At what biaxial strain in the (001) plane does the volume per atom of TiAs (rock salt) reach 16.36 Å³, within 0.06 Å³? We answer this with WC calculations in Quantum ESPRESSO. Keep the available settings in mind. They are -4.5, -3, -1.5 and 0 %, and nothing in between.

At 0 %, the first run gives 16.79 Å³.

The last value was too high. Since stretching a crystal usually gives it more volume, the right move is toward −1.5 %. The result there is 16.35 Å³.

That falls within the tolerance. We are done after two runs.

For exactly 16.36 Å³, we would need about −1.47 %, by interpolation between the runs.